Screening crystals that contain cobalt for a specified maximum zone-centre phonon frequency without LO shift

Which of 10 crystals that contain cobalt has a maximum zone-centre phonon frequency without LO shift of 351.4 cm⁻¹, within 10.0 cm⁻¹? To find out, the maximum zone-centre phonon frequency without LO shift was calculated for one candidate after another with MACE-MPA-0 in MACE.

For each candidate, the known mean atomic mass is shown in the table below.

```
candidate     structure  mean atomic mass (u)
Co6NiRu            Pmm2                 64.17
Co2Ag3             R-3m                 88.30
CoNi2Cu2         I4/mmm                 60.68
Al2CoCu            Cmme                 44.11
MnCoNi2             R3m                 57.81
Al2Co3Ni2Cu3         Pm                 53.88
CoNi2Ru2Si10        R3m                 43.95
CoAg2Bi         Heusler                120.91
FeCoSi4            R-3m                 37.85
Fe3Co2Ni         P4/mmm                 57.35
```

In earlier results for crystals that contain cobalt, the mean atomic mass and the maximum zone-centre phonon frequency without LO shift mostly move in opposite directions, with a higher mean atomic mass going with a lower maximum zone-centre phonon frequency without LO shift, and this guided the choice.

1. The search started with CoAg2Bi, giving a maximum zone-centre phonon frequency without LO shift of 109.3 cm⁻¹.
2. The result falls short of the target, so Co6NiRu was chosen for its lower mean atomic mass (64.17 u). It gives 268.1 cm⁻¹.
3. Since the result is too low, I moved to CoNi2Ru2Si10, whose mean atomic mass is lower at 43.95 u, and this gives 354.0 cm⁻¹.

This lies close enough to the target of 351.4 cm⁻¹, so the search ended with this crystal after three runs.